The search covers 8 crystals that contain scandium. The goal is a density of 4.553 g/cm³ within 0.100 g/cm³, calculated for each candidate in turn with PBE in SIESTA.

Here is the known mean atomic mass of each candidate.

| candidate | structure | mean atomic mass (u) |
|---|---|---|
| ScAlInN3 | Cm | 38.1 |
| ScZrHf2N | Cmcm | 101.4 |
| Sc2NbO5 | Cmc2_1 | 32.9 |
| MgScGaC2 | P-4m2 | 32.6 |
| LiScN2Cl2 | P2_1/c | 25.1 |
| ScInSi2O7 | C2/m | 29.8 |
| RbScTi2O6 | I-42m | 32.2 |
| MgScAg2 | P4/mmm | 71.3 |

Earlier results for crystals that contain scandium show that a higher mean atomic mass mostly goes with a higher density. We use this to choose the next candidate.

You start with ScZrHf2N, which gives 8.934 g/cm³. Too high, so you choose ScAlInN3, whose mean atomic mass is lower at 38.1 u. The calculation gives 4.641 g/cm³. The value is close enough to 4.553 g/cm³, so this crystal is the answer.